**Screening crystals that contain aluminium for a target mean nearest-neighbour distance**

Among 16 crystals that contain aluminium, one with a mean nearest-neighbour distance of 2.146 Å, within 0.030 Å, is sought. Candidates are calculated one at a time with PET-OMAD-S+D3(BJ) in UPET 0.3.1. The table gives the mean atomic mass, already known, for every candidate.

<table>
<tr><th>candidate</th><th>mean atomic mass (u)</th></tr>
<tr><td>Al2In5SbAs6 (Imm2)</td><td>86</td></tr>
<tr><td>GaAlSb2 (I-42d)</td><td>85</td></tr>
<tr><td>ScAl2GaN4 (P-42m)</td><td>28</td></tr>
<tr><td>AlCuTe2 (I-42d)</td><td>86</td></tr>
<tr><td>ScAl2N3 (P3m1)</td><td>23</td></tr>
<tr><td>Al4GaP5 (I-4)</td><td>33</td></tr>
<tr><td>Y2Al2Ga3N7 (R3m)</td><td>38</td></tr>
<tr><td>LiAlSi2N4 (I-4)</td><td>18</td></tr>
<tr><td>Al2BP3 (Imm2)</td><td>26</td></tr>
<tr><td>AlIn2AsP2 (P3m1)</td><td>66</td></tr>
<tr><td>AlGa5N6 (P31m)</td><td>38</td></tr>
<tr><td>Al4TeSeS2 (P3m1)</td><td>47</td></tr>
<tr><td>Al2GaSb2As (I-4m2)</td><td>74</td></tr>
<tr><td>TaVAl2O8 (I-4)</td><td>34</td></tr>
<tr><td>AlIn4Sb3P2 (R3m)</td><td>91</td></tr>
<tr><td>AlInAsP (Pm)</td><td>62</td></tr>
</table>

Earlier results for crystals that contain aluminium show that a higher mean atomic mass mostly goes with a larger mean nearest-neighbour distance. This guides the choice among the candidates. For TaVAl2O8, the first candidate, the mean nearest-neighbour distance is 1.792 Å. Too low. Next is AlIn2AsP2, whose mean atomic mass is higher at 66 u, giving 2.468 Å. A linear estimate from the last two results places the target near a mean atomic mass of 51 u. The closest remaining candidate is Al4TeSeS2, at 47 u, giving 2.423 Å. The result is too high, so Y2Al2Ga3N7 follows, with a lower mean atomic mass of 38 u. It yields 2.142 Å. This crystal meets the target 2.146 Å within the tolerance and ends the search after four runs.